**Finding the pressure that gives SrZrAl2O6 (R32) a target lattice parameter c**

For SrZrAl2O6 (R32), the lattice parameter c should come to 12.41 Å, within 0.04 Å. Calculations with PET-OMAD-S in UPET determine the pressure needed. Calculations are available only at the following settings: 0, 4, 8 and 16 GPa.

Starting at 0 GPa, the run gives 12.75 Å. So far the result is too high. It is known that pressure usually shortens the lattice parameters. The search therefore continues with 8 GPa and obtains 12.52 Å.

Continuing in the same direction, the run at 16 GPa yields 12.34 Å. Between the neighbouring settings 8 GPa and 16 GPa the result passes the target value of 12.41 Å, but neither lies within the tolerance. The best available setting is 16 GPa, which gives 12.34 Å. Interpolating linearly puts the target at about 12.9 GPa.